Finding a crystal with a given density among crystals that contain sulfur

Which of 13 crystals that contain sulfur has a density of 5.304 g/cm³, within 0.100 g/cm³? We calculated the density one candidate at a time with PBE in Quantum ESPRESSO. For each candidate the mean atomic mass was known beforehand, as the table shows.

```
candidate,mean atomic mass (u)
ZrWS2 (Pmm2),85
FeS2 (Pnnm),40
MgS (rock salt),28
Cr4FeCuS8 (F-43m),42
Ta3NbS10 (P4mm),68
Mg3SO2 (P-3m1),23
Ge3PbSe2S2 (Imm2),81
CuBiS2 (P4/mmm),84
Sn2SN (P4/mmm),71
Li2HfWS6 (R3),57
CoNiSeS (P3m1),57
RuS2 (Pa-3),55
LuS (zinc blende),104
```

Among crystals that contain sulfur, a higher mean atomic mass has mostly gone with a higher density in earlier results, and this guides which candidate to try.

We started with Mg3SO2, which gives 3.112 g/cm³. As this falls short of the target, we moved to RuS2, a crystal with a higher mean atomic mass (55 u), which gives 6.094 g/cm³. The last two results, taken on a straight line, call for a mean atomic mass near 47 u, and the best match remaining, Cr4FeCuS8 with 42 u, gives 3.983 g/cm³. Taken together, the results so far and the rule guiding the search place the wanted crystal at a mean atomic mass between 42 u and 55 u, but none of the remaining untried candidates falls in that range. The closest result was that of RuS2, at 6.094 g/cm³, so the search ends here after three runs without a match.